Control of mean nearest-neighbour distance in ZrTiO4 (R-3m) by pressure

We determine, with rigid-ion Morse calculations in LAMMPS, the pressure that brings the mean nearest-neighbour distance of ZrTiO4 (R-3m) to 2.1199 Å within 0.0010 Å. The available settings are limited to 0, 3, 6 and 9 GPa.

The first run, at 0 GPa, gives 2.1357 Å. It is known that pressure usually brings the atoms closer together. With the value so far too high, the search moves to 6 GPa, which yields 2.1196 Å. This run is within the tolerance, and the search concludes after two runs. An exact value of 2.1199 Å corresponds, by interpolation between the runs, to about 5.89 GPa.